### Finding the biaxial strain in the (110) plane that gives HfRu (CsCl type) the wanted maximum zone-centre phonon frequency without LO shift

Question: at which biaxial strain in the (110) plane does HfRu (CsCl type) reach a maximum zone-centre phonon frequency without LO shift of 167.4 cm⁻¹, to within 2.0 cm⁻¹? The answer comes from MACE-MPA-0 calculations run in MACE 0.3.16. Keep in mind that results exist only at -3, -2, -1 and 0 %.

A first calculation at 0 % comes out at 146.1 cm⁻¹. At the end of the range, the first run gave a value that is too low. That leaves settings on one side only. Next is −2 %, which gives 167.6 cm⁻¹. This is close enough to the target of 167.4 cm⁻¹, and the search ends after two runs. For exactly 167.4 cm⁻¹, interpolation between the runs suggests about −1.98 %.